Here the thickness of a hydrogen-capped film with (11-20) faces is varied until the ionisation energy of SiGe (wurtzite) lies within 0.1 eV of 5.1 eV. Every run uses PBE and the program GPAW. The settings at which a run can be made are 5.9, 7.9, 9.9 and 11.9 Å, and none besides.

The opening run is made at 7.9 Å, and it returns 4.8 eV.

This is too low, and a single run cannot tell us which way to go, so a second run is made at 5.9 Å. It gives 5.1 eV. We are within the tolerance, so the search is complete.